Question: which of the 9 crystals that contain phosphorus has a mean nearest-neighbour distance of 2.1921 Å, within 0.0100 Å? The mean nearest-neighbour distance is calculated with LAK in VASP, one candidate at a time. The table gives the known mean atomic mass of each candidate.

```
candidate  structure  mean atomic mass (u)
Al4As3P        P-43m                 45.46
Ga4As3P        P-43m                 66.83
Al3BP4         P-43m                 26.96
GaBP2          P-4m2                 35.62
V2PC        P6_3/mmc                 36.22
AlIn2AsP2       P3m1                 65.58
AlGaInP3        P3m1                 50.74
In4As3P        P-43m                 89.38
SiPbP2         I-42d                 74.31
```

The choice is guided by earlier results for crystals that contain phosphorus, in which those with a higher mean atomic mass mostly also have a larger mean nearest-neighbour distance.

1. Run 1, AlIn2AsP2: 2.5023 Å.
2. Above the target, so the choice moves to a lower mean atomic mass. Al3BP4 (26.96 u) gives 2.1854 Å.

This crystal is the one sought, and the search ends.